### Adjusting strain along [001] under uniaxial stress to reach a target volume per atom for Zn5Te4Se (Cm)

At which strain along [001] under uniaxial stress does the volume per atom of Zn5Te4Se (Cm) equal 28.508 Å³, within 0.007 Å³? CHGNet 0.3.0 calculations in the chgnet package are used to answer this. Runs are available at 0, +1, +2 and +3 % and at no intermediate or further settings.

The first run, at 0 %, gives 28.414 Å³.
The result so far is too low. Since stretching a crystal usually gives it more volume, the next run used +2 %, which gave 28.513 Å³.
This meets the target within the tolerance. The search stops here, with two runs made in total.